Which of 11 crystals of space group C2 reaches a band gap of 1.2 eV, within 0.2 eV, is settled by calculation. With PBE in VASP, the candidates are treated one at a time.

The following table gives, for each candidate, the formation energy obtained in earlier calculations.

```
candidate       formation energy (eV/atom)
AlGa2P3O12                          -2.303
LiTaNbAgO6                          -2.270
KInP2S7                             -0.517
Si2SnSe6                            -0.301
ScAlIn2N4                           -0.490
Si4GeC3O16                          -1.893
Na2TaNbO6                           -2.562
MgHfIn6O12                          -1.809
HfSiGe2O8                           -2.315
Si2CO6                              -2.125
Mg3Zn2CdHg2Te8                      -0.531
```

Within crystals of space group C2, earlier results show a higher formation energy mostly paired with a smaller band gap, and this is what guides the choice here.

We begin with HfSiGe2O8 and obtain 4.2 eV. The result lies above the target. We therefore turn to a crystal with a higher formation energy, namely Mg3Zn2CdHg2Te8 (-0.531 eV/atom), and obtain 0.9 eV. Too low. Following the rule of thumb, we choose MgHfIn6O12, whose formation energy of -1.809 eV/atom is lower, and find 1.1 eV. Since the result is within the tolerance, the search has found its crystal.